### A target band gap among crystals that contain aluminium

Question: which of 11 crystals that contain aluminium has a band gap of 0.6 eV, within 0.1 eV? The band gap is calculated with PBEsol+D3(BJ) in GPAW 26.7.0, one candidate at a time. The crystal structures were relaxed beforehand with PBEsol. The mean atomic mass of each candidate is already known:

| candidate | mean atomic mass (u) |
|---|---|
| AlGa2BN4 (Amm2) | 29.2 |
| Al2In3As4P (Cm) | 72.9 |
| AlGa2As3 (P3m1) | 65.2 |
| Al3Ga2In3N8 (Cm) | 42.3 |
| AlGaInP3 (Imm2) | 50.7 |
| AlGaO3 (R3c) | 28.9 |
| AlGa2N3 (P3m1) | 34.7 |
| InAlSb2 (P3m1) | 96.3 |
| AlGa5PN5 (P3m1) | 39.7 |
| Al3Ga2InN6 (Cm) | 34.9 |
| AlGa3O6 (Cm) | 33.2 |

For crystals that contain aluminium, a higher mean atomic mass has mostly gone with a smaller band gap in earlier results, and the choice follows this.

First candidate: AlGaO3, with 3.9 eV. The value exceeds the target, so the choice moves to a higher mean atomic mass. InAlSb2 (96.3 u) gives 0.4 eV. Too low, so next a crystal with a lower mean atomic mass: Al2In3As4P, at 72.9 u. It gives 0.6 eV. This crystal meets the target 0.6 eV, and the search ends.